At which pressure does the band gap of HC4NCl (P-1) come to 1.73 eV, within 0.01 eV? We answer this with calculations using r2SCAN+D3(BJ) in the unnamed code. The settings available for the runs were 0, 2, 4 and 6 GPa, and no others.

Starting with 6 GPa, we get 1.53 eV. With the first run at an extreme setting and its value too low, every remaining setting lies on one side of it. Of these, we take 2 GPa next, and it gives 1.64 eV. The straight line through the last two points meets the target at roughly −1.3 GPa. At 0 GPa, the closest available setting, the result is 1.73 eV. That is close enough to the target of 1.73 eV, and the search stops after three runs.